This report covers a search for the share of Se replaced by S that gives AlAgSe2 (I-42d) a volume per atom of 24.54 Å³ within 0.20 Å³, based on MACE-MPA-0 calculations in MACE 0.3.16. The available settings are limited to 0, 25, 50, 75 and 100 %, and no runs are possible in between.

The first run, at 75 %, gives 22.67 Å³.
The result lies below the target. A second run at 25 % is made to find the direction and yields 24.49 Å³.
This agrees with the target within tolerance, which ends the search.